How I found the pressure for a chosen lattice parameter b in CoWP (Pnma)

I wanted to find the pressure at which CoWP (Pnma) has a lattice parameter b of 3.6690 Å, give or take 0.0030 Å, and used LDA in SIESTA to get there. Runs are only possible at 0, 3, 6 and 12 GPa, so I'll stick to those.

My first run was at 0 GPa, which gives 3.6940 Å. The result so far is too high, and pressure usually shortens the lattice parameters. That points to 3 GPa, and the run there gave 3.6797 Å.

The straight line through the last two results hits the target around 5.2 GPa. The closest setting is 6 GPa, and that gives 3.6678 Å. This is close enough to 3.6690 Å, so no further runs were needed.